## Searching crystals that contain indium for a chosen mean nearest-neighbour distance

We search among 11 crystals that contain indium for one with a mean nearest-neighbour distance of 2.8449 Å within 0.0300 Å, computing one candidate after the other with SevenNet-l3i5 in SevenNet 0.13.0.

For each candidate, the mean atomic mass is already known:

```
candidate          mean atomic mass (u)
InCu2N (R-3m)                     63.98
GaIn2Sb3 (P-3m1)                 110.77
AlInO2 (R-3m)                     43.45
Zr6In2Ni (P-62m)                  92.85
Nb12Al3In (Pmmm)                  81.91
AlGaInP3 (Imm2)                   50.74
Ga2InAs2P (P3m1)                  72.51
Sc3AlIn2N6 (P31m)                 39.63
GaInBi2O6 (P-3m1)                 69.85
Ga2InSbAs2 (P3m1)                 87.64
ScAlGa2In2N6 (Cm)                 43.76
```

Among crystals that contain indium, a higher mean atomic mass mostly goes with a larger mean nearest-neighbour distance, according to earlier results. This guides our choice of candidates.

InCu2N comes first. Its mean nearest-neighbour distance is 2.2717 Å. Since the value is too low, we choose GaIn2Sb3, with a higher mean atomic mass of 110.77 u, and obtain 2.9518 Å. The result exceeds the target. Next comes Zr6In2Ni, whose mean atomic mass is lower at 92.85 u, and it yields 2.8585 Å. This meets the target 2.8449 Å, so this crystal is the one we look for. The search ends after three runs.